Goal: a minimum optical phonon frequency of 83.0 cm⁻¹, within 2.0 cm⁻¹, among 9 crystals of space group Pa-3. Candidates are calculated singly with PET-OMat-S in UPET. Earlier calculations give the bulk modulus of each candidate:

```
candidate  bulk modulus (GPa)
SnO2                    187.9
GaAs                     56.1
RuS2                    163.5
PtAs2                   139.5
RuSe2                   139.8
AlAs                     64.1
RuTe2                   112.5
AlSb                     45.5
NiAs2                   117.3
```

Guide for the search: in earlier results for crystals of space group Pa-3, a higher bulk modulus mostly came with a higher minimum optical phonon frequency.

We start with PtAs2 and obtain 96.8 cm⁻¹. Above the target: the next choice is NiAs2, with a lower bulk modulus of 117.3 GPa, giving 95.7 cm⁻¹. This is too high, so the next candidate has a lower bulk modulus: RuTe2, at 112.5 GPa. It gives 92.2 cm⁻¹. Too high, so we move to a lower bulk modulus. For AlAs, with 64.1 GPa, the result is 82.2 cm⁻¹. The match is within the tolerance, so the search over crystals is complete.